**Results of the ionisation energy search over films that contain phosphorus**

Here is the search for an ionisation energy of 4.864 eV, within 0.040 eV, among 11 films that contain phosphorus. Each candidate was calculated in turn with PBE in VASP.

From calculations done before, the band gap of each candidate is as follows:

| candidate | crystal structure | film | band gap (eV) |
|---|---|---|---|
| Al2AsP(11-20) | R3m | 4.0 Å | 2.106 |
| Ga3SbAsP(010) | Cm | 4.1 Å | 1.399 |
| Al2In3P5(11-20) | R3m | 4.1 Å | 2.031 |
| Ga2InAsP2(100) | – | 8 Å, As at the surface | 1.252 |
| Al2PN(11-20) | R3m | 6.9 Å | 1.362 |
| CdSnSbP(11-20) | R3m | 8.7 Å | 0.519 |
| GaIn5P6(10-10) | P31m | 12.5 Å | 1.184 |
| Li3PS4(100) | I-42m | 5.6 Å | 2.682 |
| Al5AsP4(11-20) | R3m | 3.9 Å | 2.211 |
| Ga3Sb2P(010) | Imm2 | 12.7 Å | 0.235 |
| In3AsPN(11-20) | P3m1 | 4.0 Å | 1.424 |

The guide here was a trend from earlier results for films that contain phosphorus, in which a larger band gap mostly comes with a higher ionisation energy.

The first candidate was Al2PN(11-20), and its ionisation energy came out as 5.286 eV. To bring the value down, I chose CdSnSbP(11-20), with a smaller band gap of 0.519 eV, and it gave 4.870 eV. That matches the target of 4.864 eV, so the search among the crystals ended here after two runs.